### Finding the biaxial strain in the (100) plane that gives Si5Ge3C4 (Pm) a chosen mean nearest-neighbour distance

The task: find the biaxial strain in the (100) plane at which the mean nearest-neighbour distance of Si5Ge3C4 (Pm) comes to 1.921 Å, within 0.002 Å. The runs use PBE in GPAW 26.7.0. We may pick from -2.4, -1.2, 0, +1.2 and +2.4 %. No other setting can be run.

The first run, at 0 %, gives 1.939 Å.

We know that stretching a crystal usually moves its atoms apart. The current value is too high. This points to −2.4 % as the next setting. The result is 1.922 Å. It meets the tolerance. In total the search took two runs.